The question is at which pressure the lattice parameter c of ZrSiO4 (R-3m) reaches 30.87 Å, within 0.01 Å. Calculations with PBE in VASP 6.6.1 answer it. Only the settings 0, 2, 4 and 6 GPa are available for runs.

At 0 GPa, the first run gives 30.93 Å. The current value is too high. It is known that pressure usually shortens the lattice parameters. The next setting is chosen on that basis. The run uses 2 GPa. It gives 30.87 Å. The target of 30.87 Å is met within the tolerance. The search stops here.